At what share of Br replaced by Cl does CsPbBr3 (cubic perovskite) arrive at a band gap of 2.18 eV, give or take 0.02 eV? The search below answers this with HSE06@PBE calculations in GPAW. The crystal structures used here had previously been brought to equilibrium with r2SCAN. Runs are available at 0, 16.7, 50, 83.3 and 100 % and at no other settings.

A first calculation at 0 % yields 2.15 eV. Since the opening run was already at an extreme setting and fell short, the search could only move in one direction from there. It turned next to 16.7 %, which yields 2.19 eV. With that, the target of 2.18 eV is met within the tolerance, and two runs turned out to be enough. An interpolation between the runs puts the point of exactly 2.18 eV at roughly 12.5 %.